We seek the biaxial strain in the (111) plane at which LiF (rock salt) has a band gap of 12.361 eV (tolerance 0.010 eV). The band gap is calculated with PBE0@PBE, using GPAW 26.7.0. Structural relaxation had been carried out beforehand with PBEsol. Calculations can only be run at the following settings: -0.5, 0, +0.5 and +1 %.

The first run, at 0 %, gives 12.287 eV. The result is too low. To find the direction a second run is needed: at -0.5 % it gives 12.357 eV. That is close enough to the target, so we stop here.